Screening crystals that contain copper by Debye temperature

Which of the 12 crystals that contain copper has a Debye temperature of 523.49 K, within 10.00 K, is found by calculating candidates in turn with MACE-MPA-0 in MACE. The table below gives the known mean atomic mass of each candidate.

```
candidate         mean atomic mass (u)
CuIr (P3m1)                        128
TiCuRuW (P4mm)                      99
Cu4PbP10 (R3m)                      51
GaCuHg2Se3S (Cc)                   100
Ta2InCuO6 (R32)                     64
GaCd2CuSe4 (Cm)                     84
AlCo6Cu (P4/mmm)                    56
YCu (CsCl type)                     76
Al3Cu4AgPt2 (Cm)                    83
Al4CuRu (P4/mmm)                    45
ScAlCu2O4 (C2/m)                    33
CuPSe (Pnma)                        58
```

The choice is guided by earlier results for crystals that contain copper: in these, a higher mean atomic mass mostly comes with a lower Debye temperature.

We start with Ta2InCuO6. The result is 336.50 K. Since the value is below the target, we move to a lower mean atomic mass and take ScAlCu2O4, whose mean atomic mass is 33 u. The result is 523.07 K. The tolerance is met, and the search ends with this crystal.